To find a crystal with a work function of 5.22 eV within 0.04 eV among 15 films that contain silicon, candidates are calculated one after another with rev-vdW-DF2 in CP2K.

For each candidate, the mean nearest-neighbour distance is known from earlier calculations and appears in the following table.

| candidate | crystal structure | film | mean nearest-neighbour distance (Å) |
|---|---|---|---|
| MoSiAs(001) | – | 8 Å, As at the surface | 2.64 |
| WSi2(001) | I4/mmm | 11.7 Å | 2.58 |
| Ti4Si2GePb(010) | – | 7 Å, Pb at the surface | 2.65 |
| ZrTaWSi2Ge(100) | – | 8 Å, Zr at the surface | 2.68 |
| MoSiGe(001) | – | 8 Å, Ge at the surface | 2.62 |
| TaWSi2GeC(100) | – | 8 Å, C at the surface | 2.25 |
| TaWSi2Ge2(100) | – | 8 Å, Ge at the surface | 2.61 |
| PtIrSi2(100) | Pmn2_1 | 5.3 Å | 2.38 |
| NbWSi2Ge2(100) | – | 12 Å, Ge at the surface | 2.63 |
| NiSi2AsP2(010) | – | 11 Å, As at the surface | 2.29 |
| WSiGe(110) | I4mm | 4.6 Å | 2.53 |
| Ti2SiGe(010) | – | 7 Å, Ge at the surface | 2.64 |
| Ti4PtSi2Ge(010) | – | 7 Å, Pt at the surface | 2.59 |
| Ti4PdSi2Ge(010) | – | 7 Å, Pd at the surface | 2.56 |
| NiSi2P3(010) | – | 11 Å, P at the surface | 2.25 |

For films that contain silicon, earlier results link a larger mean nearest-neighbour distance with a smaller work function in most cases, which indicates where to look next.

1. The first candidate is Ti2SiGe(010), with a work function of 4.32 eV.
2. With the result below the target, the search moves to a smaller mean nearest-neighbour distance and takes PtIrSi2(100) (2.38 Å), which gives 5.08 eV.
3. Joining the last two points by a straight line gives about 2.33 Å as the mean nearest-neighbour distance for the target. Among those left, NiSi2AsP2(010) at 2.29 Å is nearest, with a result of 5.23 eV.

This is the crystal that matches 5.22 eV, found after three runs.